Biaxial strain in the (100) plane required for a given volume per atom of Mo2S3 (P2_1/m)

At which biaxial strain in the (100) plane does the volume per atom of Mo2S3 (P2_1/m) equal 16.950 Å³, within 0.050 Å³? PET-OMat-S calculations in UPET are used to answer this. Runs are available at -2.4, -1.2, 0, +1.2 and +2.4 % and at no intermediate or further settings.

The run at 0 % is the first and gives 16.663 Å³. It is known that stretching a crystal usually gives it more volume. With the current value too low, this points to +2.4 % as the next setting. The run gave 17.201 Å³. A linear estimate based on the last two runs gives +1.3 %. This is rounded to the nearest available setting, +1.2 %, which gives 16.930 Å³. This meets the target within the tolerance. The search stops here, with three runs made in total.